## Finding the share of Sc replaced by In that gives MgSc6HfO12 (C2) the wanted effective electron mass

The effective electron mass of MgSc6HfO12 (C2) depends on the share of Sc replaced by In. Target: 0.326 mₑ, tolerance 0.010 mₑ. Each run is a PBE calculation in VASP. Runs are possible at 33.3, 50, 83.3 and 100 % only.

At 50 %, the first calculation gives 0.493 mₑ. Above target. We try 100 % to learn which way to move. It gives 0.241 mₑ. A linear estimate puts the target near 83 %. The run at 83.3 %, the nearest available, gives 0.319 mₑ. The result is close enough to 0.326 mₑ. The search ends here, after three runs.

All runs are listed below in the order they were made.

| share replaced (%) | electron mass (mₑ) |
|---|---|
| 50 | 0.493 |
| 100 | 0.241 |
| 83.3 | 0.319 |